**Dependence of the volume per atom of Co2NiIr (P4/mmm) on pressure**

The question was at which pressure the volume per atom of Co2NiIr (P4/mmm) comes to 11.40 Å³, within 0.04 Å³. We answered it with PBE calculations in Quantum ESPRESSO 7.5. The accessible settings are restricted to 0, 4, 8, 12 and 16 GPa.

At 0 GPa, the first calculation gave 11.98 Å³.

So far the result is too high. It is known that pressure lowers the volume per atom. The search therefore moves to 8 GPa. There the value is 11.59 Å³.

A linear estimate from the last two runs places the target near 11.9 GPa. We used the nearest available setting, 12 GPa, and obtained 11.42 Å³.

This lies within the tolerance of the target value. No further runs are needed.